Crystals of space group Cmc2_1 that contain nitrogen screened for a target band gap

There are 10 crystals of space group Cmc2_1 that contain nitrogen to choose from. The aim is a band gap of 1.340 eV, within 0.100 eV. Candidates are calculated one after the other with HSE06 in the unnamed plane-wave code.

The table below gives the mean nearest-neighbour distance of each candidate, taken from earlier calculations.

| candidate | mean nearest-neighbour distance (Å) |
|---|---|
| Ti2N2O | 1.8393 |
| Mg2SbN3 | 1.9990 |
| TaZn2N3 | 1.9578 |
| Zn2GaNO2 | 1.9215 |
| Ge2N2O | 1.7800 |
| Ga3SbN2 | 2.0954 |
| HC2N3 | 1.3040 |
| Ga3PN2 | 2.0310 |
| ZrHf2AlN | 2.3651 |
| Ga3AsN2 | 2.0498 |

Among crystals of space group Cmc2_1 that contain nitrogen, a larger mean nearest-neighbour distance mostly goes with a smaller band gap. We use this to guide the search.

A first calculation, for Ga3AsN2, gives a band gap of 2.330 eV. The result lies above the target. We therefore turn to a crystal with a larger mean nearest-neighbour distance: Ga3SbN2, at 2.0954 Å. Its value is 1.327 eV. The search is complete after two runs. This is the crystal sought.